For Mo4TeSe7 (Pm) we set out to find the biaxial strain in the (001) plane at which its band gap reaches 0.64 eV, within 0.02 eV, by calculation with PBE+SOC in SIESTA. Before these calculations, the crystal structures had been relaxed with PBE+D3(BJ). Our runs are restricted to 0, +1.5, +3 and +4.5 %, which means any answer must come from among these points.

The first run, at 0 %, gave 0.68 eV. Since the first result was too high and had come from a setting at the edge of the range, every remaining candidate lay on a single side of it. The search moved to +1.5 %, and this run gave 0.64 eV. The result matches the target of 0.64 eV within the tolerance, and with two runs made the search was finished.